I want to find, among 13 crystals that contain aluminium, one with an elastic constant C11 of 234.33 GPa, within 10.00 GPa. I compute the candidates one after another with PBEsol in the unnamed plane-wave code.

From earlier calculations I already have the formation energy for every candidate:

| candidate | formation energy (eV/atom) |
|---|---|
| AlGa2In2P5 (I-4m2) | -0.34 |
| NbAlCO (P3m1) | -0.88 |
| AlCu2AgTe4 (I-42m) | -0.12 |
| Al2GaInSb4 (P3m1) | -0.09 |
| NbAl2Ni (I-4m2) | -0.27 |
| TiNbAl5W (P4/mmm) | -0.23 |
| TiAlN (I-4m2) | -0.87 |
| Al5Sb3P2 (R3m) | -0.23 |
| Al3CoAg (P3m1) | -0.30 |
| Al2Co (CdI2 type) | -0.22 |
| LiAlO2 (R-3m) | -2.79 |
| Al3NiPtRu (P4mm) | -0.80 |
| Al2PtIr (P4/mmm) | -0.94 |

Among crystals that contain aluminium, a higher formation energy has mostly gone with a lower elastic constant C11 in earlier results. I let this guide my choice.

I start with Al5Sb3P2. Its elastic constant C11 comes out as 111.85 GPa.

The last value is too low. I continue with NbAlCO, whose formation energy of -0.88 eV/atom is lower, and get 296.73 GPa.

A straight line through the last two results puts the target at a formation energy of about -0.66 eV/atom. Among the remaining candidates, Al3NiPtRu comes nearest (-0.80 eV/atom). It gives 267.98 GPa.

The value is above the target. I move to AlGa2In2P5, whose formation energy is higher (-0.34 eV/atom), and obtain 140.76 GPa.

After four runs I end the search here. By the results so far and the rule I followed, the formation energy of the wanted crystal should lie between -0.80 eV/atom and -0.34 eV/atom. None of the remaining candidates has a value in that range. The nearest I came was 267.98 GPa, for Al3NiPtRu.